The question is which of 13 crystals that contain zirconium has a formation energy of -3.4720 eV/atom, within 0.1000 eV/atom. The formation energy is calculated with MACE-MPA-0 in MACE 0.3.16, one candidate at a time.

The following table gives, for each candidate, the mean nearest-neighbour distance obtained in earlier calculations.

```
candidate               mean nearest-neighbour distance (Å)
Sr4ZrHfTi2O12 (I4/mmm)                                2.162
Zr3Ru2WSi3 (Amm2)                                     2.583
ZrHfSiB (P4/mmm)                                      2.562
ZrHf3O8 (I-42d)                                       2.075
Zr3HfO8 (P1)                                          2.102
Zr2TiNbSi8 (Pmm2)                                     2.545
Zr4HfO10 (I4/m)                                       2.215
ZrHf2C3 (Immm)                                        2.326
Zr2HfNbO8 (I-4)                                       2.026
ZrHf2SiO8 (Amm2)                                      1.918
BaCaZrTiO6 (F-43m)                                    2.173
NaZr2BiO6 (P4mm)                                      2.125
ZrRuSi2Ge2 (C2)                                       2.639
```

The choice is guided by earlier results for crystals that contain zirconium, in which the formation energy is mostly higher where the mean nearest-neighbour distance is larger.

The calculation for Zr2TiNbSi8, taken first, yields -0.5642 eV/atom. Since the result is too high, ZrHf3O8 is taken next, with its smaller mean nearest-neighbour distance of 2.075 Å. It gives -3.6736 eV/atom. A straight line through the last two results puts the target at a mean nearest-neighbour distance of about 2.105 Å. Of the crystals left, Zr3HfO8 comes nearest, at 2.102 Å, and gives -3.5551 eV/atom. This crystal is therefore the one sought, found after three runs.